We sought the share of Zn replaced by Cd at which the lattice parameter a of Mg2Zn3O5 (Imm2) reaches 3.40 Å within 0.01 Å, using r2SCAN calculations in VASP. Calculations are available only at the following settings: 0, 33.3, 66.7 and 100 %.

The first setting, 33.3 %, gives a value of 3.29 Å. This is too low, and since the direction of change is not yet known, a second run was made at 100 %. It gives 3.40 Å. The result is within the tolerance, so no further runs were required.